At which biaxial strain in its plane does the band gap of CdI2 (single layer) reach 2.83 eV, to within 0.01 eV? Calculations with r2SCAN in VASP 6.6.1 can answer that. Here the choice is restricted: a run can be set up at -2, -1, 0, +1 and +2 %, but nowhere else.

The search opens at +2 %, with a result of 2.99 eV. With the first run at a limit of the range and its value too high, the remaining candidates all lie on one side. Trying +1 % next gives 2.96 eV.

The last step went the right way but not far enough, so the next run goes further, to −1 %. It gives 2.89 eV. The last two points, joined by a straight line, suggest about −2.7 %. Taking the nearest setting, −2 %, the result is 2.83 eV. With that, the target of 2.83 eV is met within the tolerance after four runs.